To establish the pressure that gives BN (P6_422) a volume per atom of 5.50 Å³ (tolerance 0.01 Å³), a series of PBEsol calculations was performed with the unnamed code. Runs are available at 0, 3, 5, 7.5 and 10 GPa and at no other settings.

The first run was performed at 0 GPa and gave 5.64 Å³. The next setting, 3 GPa, was selected on physical grounds: the value so far was too high, and pressure lowers the volume per atom. This run gave 5.59 Å³. From a linear estimate through the last two runs, the target should be reached at roughly 8.4 GPa. At 7.5 GPa, the closest accessible setting, the value was 5.53 Å³. A linear estimate based on the last two runs places the target near 9.8 GPa. We therefore calculated at 10 GPa, the closest available setting, and obtained 5.50 Å³. The result is within the tolerance, and no further runs were needed. In total the search took four runs.

All of the runs discussed so far are collected in the following table, in the sequence in which they were performed.

| pressure (GPa) | volume per atom (Å³) |
|---|---|
| 0 | 5.64 |
| 3 | 5.59 |
| 7.5 | 5.53 |
| 10 | 5.50 |